# Finding the thickness of a film with (11-20) faces that gives AlInSbAs (P3m1) a chosen minimum direct gap

The question now is at which thickness of a film with (11-20) faces the minimum direct gap of AlInSbAs (P3m1) reaches 0.798 eV, to within 0.030 eV. I answer it with PBE calculations in VASP. Keep in mind that the only settings I am able to compute are 6.6, 10.9, 15.3 and 19.7 Å.

To start, I take 6.6 Å and get 1.097 eV. My first run used a setting at one end of the range, and the value came out too high. That leaves settings on one side only, so I try 15.3 Å next, which gives 0.560 eV. Since the results at 6.6 Å and 15.3 Å bracket the target, the next run is at 10.9 Å, between them. This gives 0.817 eV. The result lies within the tolerance of the target, so I am done after three runs.